We searched for the thickness of a film with (11-20) faces at which Zr2S (CdI2 type) had a density of states near the Fermi level of 0.54 states/eV per atom, allowing a deviation of 0.04 states/eV per atom. All runs used HSE06 in the unnamed code. Before these calculations, the crystal structures had been relaxed with r2SCAN. We could only run calculations at 3.5, 7, 10.6 and 14.1 Å, so we limited the search to these settings.

We began with a run at 14.1 Å, which gave 0.37 states/eV per atom. We had started at one end of the range, and the result there was already too low. Because no setting lay further out on that side, the search could only continue in the other direction. The next run used 10.6 Å and returned 0.47 states/eV per atom. The last step went the right way but not far enough. We moved further, to 7 Å, and got 0.57 states/eV per atom. The value lay within the tolerance, and the search was complete after three runs.